Among 12 crystals of space group P6/mmm, I looked for one with a volume per atom of 9.9 Å³ within 0.7 Å³, calculating the volume per atom with SevenNet-l3i5 in SevenNet 0.13.0 for one candidate at a time. The mean atomic mass of each candidate is already known and is listed in the table below.

```
candidate,mean atomic mass (u)
ZrCo3B2,48.3
ReSeO6,45.1
LaPt5,185.7
ZrIr3B2,114.9
NbMoB4,38.7
ZrRh3B2,70.3
Sn,118.7
FeSn,87.3
BaAs2,95.7
IrPb,199.7
LaRu3Si2,83.0
CoSn,88.8
```

Earlier results for crystals of space group P6/mmm show that those with a higher mean atomic mass mostly have a larger volume per atom. I used this trend to guide the choice of candidates.

I began with ZrRh3B2 and found a volume per atom of 12.9 Å³. The value exceeds the target. I therefore chose a candidate with a lower mean atomic mass, namely ZrCo3B2 (48.3 u), and obtained 10.4 Å³. This matches the target of 9.9 Å³ within the tolerance, so the search ended here after two runs.